The aim is to find the biaxial strain in the (10-10) plane at which SrRu2O6 (P-31m) has a mean nearest-neighbour distance of 1.9888 Å, to within 0.0010 Å. Calculations use PBEsol in the unnamed plane-wave code. The choice of setting is limited to -1.6, -0.8, 0, +0.8 and +1.6 %.

At −1.6 %, the first run gives 1.9801 Å. The current result is too low. It is known that stretching a crystal usually moves its atoms apart. This points to 0 %, which gives 1.9909 Å. The results at −1.6 % and 0 % bracket the target. We run at −0.8 % and get 1.9855 Å. The target of 1.9888 Å lies between the results for −0.8 % and 0 %, which are neighbouring settings. Neither result is within the tolerance. The closest is 0 %, with 1.9909 Å. A straight line between the two results reaches the target at about −0.31 %.

Table of all runs, in the order carried out:

| strain (%) | mean nearest-neighbour distance (Å) |
|---|---|
| −1.6 | 1.9801 |
| 0 | 1.9909 |
| −0.8 | 1.9855 |